The mean nearest-neighbour distance of BP (zinc blende) as a function of pressure

Using PBEsol in VASP, we looked for the pressure at which the mean nearest-neighbour distance of BP (zinc blende) comes to 1.89 Å, allowing a deviation of 0.01 Å. The available runs are restricted to 0, 5, 10 and 20 GPa, and intermediate settings were not computed.

A first calculation at 5 GPa yields 1.94 Å. So far the result is too high. Because pressure usually brings the atoms closer together, the search continued with 10 GPa and obtained 1.92 Å.

From a straight line through the two latest points, the target should lie at about 17.5 GPa. The closest setting, 20 GPa, gives 1.89 Å. The target, 1.89 Å, is thus reached within the tolerance after three runs, and the search ends.